The task: find, among 13 crystals of two elements, a crystal whose density equals 4.41 g/cm³ to within 0.20 g/cm³. PBE calculations in VASP handle one candidate at a time. We start from the known mean atomic mass of all candidates:

```
candidate     structure  mean atomic mass (u)
MoSi3        Cu3Au type                    45
Be2N       antifluorite                    11
Ti2C           I4_1/amd                    36
Ti3O4            P6/mmm                    30
Zr2Cl             Pn-3m                    73
B3N2               P3m1                    12
KI2              rutile                    98
MgS              P4/nmm                    28
Ni2Cu      antifluorite                    60
ErOs          rock salt                   179
AlRu            WC type                    64
Mg3Te            I4/mmm                    50
Cd3Te2            P-4m2                   118
```

Among crystals of two elements, a higher mean atomic mass mostly goes with a higher density, according to earlier results. This guides our choice of candidates.

A first calculation for ErOs yields 13.78 g/cm³. Too high, so we turn to a lower mean atomic mass and pick Ti2C (36 u). The result is 4.45 g/cm³. That matches the target 4.41 g/cm³ within the tolerance, and the search stops at this crystal after two runs.